For AlGaO3 (Cm), the volume per atom depends on the biaxial strain in the (001) plane. The aim is to find the setting that gives 10.32 Å³ within a tolerance of 0.01 Å³, and PBE calculations in VASP 6.6.1 are used for this. Calculations can be carried out at the following settings only: -0.5, 0, +0.5 and +1 %.

A first run is made at −0.5 %, and a value of 10.24 Å³ is obtained. It is known that stretching a crystal usually gives it more volume. With the current value too low, the setting is therefore moved to +0.5 %, and 10.39 Å³ is obtained. From a linear estimate based on the last two results, the target should be reached near +0.03 %. The run is therefore made at 0 %, the closest setting available, and 10.32 Å³ is obtained. The result agrees with the target within the tolerance, so the search is stopped after three runs.